A volume per atom of 17.8 Å³, within 0.6 Å³, is to be found among 15 crystals that contain boron. Calculations with AM05 in VASP are carried out for one candidate at a time. The mean atomic mass of each candidate is already known and is listed in the table below.

| candidate | mean atomic mass (u) |
|---|---|
| Al4GaBN6 (P3m1) | 23 |
| YPd2B2C (I4/mmm) | 56 |
| Cd3Sn3B2C2 (P-6m2) | 74 |
| Nb3B2 (P4/mbm) | 60 |
| CaB6 (Pm-3m) | 15 |
| NiB (Cmcm) | 35 |
| Cs2GaBSe6 (P2_1) | 82 |
| B4SbAs3 (P-43m) | 49 |
| Al3BP2N2 (P-4m2) | 23 |
| YNi2B2C (I4/mmm) | 40 |
| CoNiB2 (P4/mmm) | 35 |
| Re3B (Cmcm) | 142 |
| Al2GaB3Sb6 (P3m1) | 74 |
| AlB2PN2 (I-4m2) | 18 |
| BNO2 (Pmm2) | 14 |

The choice is guided by a trend seen in earlier results for crystals that contain boron: among them, a higher mean atomic mass mostly goes with a larger volume per atom.

The calculation is first performed for CoNiB2, yielding a volume per atom of 7.6 Å³.

The value is too low. The next candidate is therefore Cs2GaBSe6, whose mean atomic mass is higher, at 82 u, and for which 32.5 Å³ is obtained.

A straight line through the last two points meets the target at a mean atomic mass of about 54 u. The candidate nearest to this among those left is YPd2B2C (56 u), which gives 12.4 Å³.

A straight line through the last two results places the target at a mean atomic mass of about 63 u. Of the candidates left, Nb3B2 comes nearest, with 60 u, and it gives 12.5 Å³.

This result is too low, so a crystal with a higher mean atomic mass is taken next: Cd3Sn3B2C2, with a mean atomic mass of 74 u. It gives 17.5 Å³.

This crystal meets the target of 17.8 Å³ within the tolerance and is thus the one that was sought. The search required five runs.